Finding the pressure that gives CaCl2 (rutile) a chosen mean nearest-neighbour distance

The question: at which pressure does the mean nearest-neighbour distance of CaCl2 (rutile) reach 2.7227 Å, within 0.0070 Å? Calculations with MACE-MPA-0 in MACE 0.3.16 answer it. Runs are available only at 0, 1.5, 3 and 6 GPa.

First run: at 0 GPa, the result is 2.7589 Å.

At this point the value is too high. A known fact helps here: pressure usually brings the atoms closer together. It points the search toward 1.5 GPa. The value for 1.5 GPa is 2.7267 Å. This meets the target within the tolerance. The search took two runs.